# Screening crystals that contain tungsten by Young's modulus

Which of 11 crystals that contain tungsten attains a Young's modulus of 518.29 GPa, within a tolerance of 10.00 GPa? Candidates are calculated in turn, at the PET-OMAD-S level in UPET.

The table below lists the formation energy of each candidate, taken from calculations carried out previously.

| candidate | formation energy (eV/atom) |
|---|---|
| TiTa2W2C5 (C2/m) | -0.450 |
| TaW3Si8 (Cmmm) | -0.451 |
| TaW2CN2 (P-6m2) | -0.684 |
| Ta2WSi3C6 (P3m1) | 0.121 |
| VW2N3 (R32) | -0.744 |
| VWSi2C4 (P3m1) | 0.094 |
| TiTa4WC6 (P3m1) | -0.607 |
| W3Ge4 (I4/mmm) | 0.003 |
| WMo2N3 (Cm) | -0.551 |
| TaVWC2 (R3m) | -0.439 |
| HfTiWSi6 (P2) | -0.546 |

The choice is guided by earlier results for crystals that contain tungsten, in which the Young's modulus is mostly lower where the formation energy is higher. The calculation for W3Ge4, the first candidate, yields 321.10 GPa. To raise the result, a candidate with a lower formation energy is needed, and WMo2N3 (-0.551 eV/atom) is calculated next, giving 515.88 GPa. The target of 518.29 GPa is matched to within the tolerance, and the search among the crystals stops here.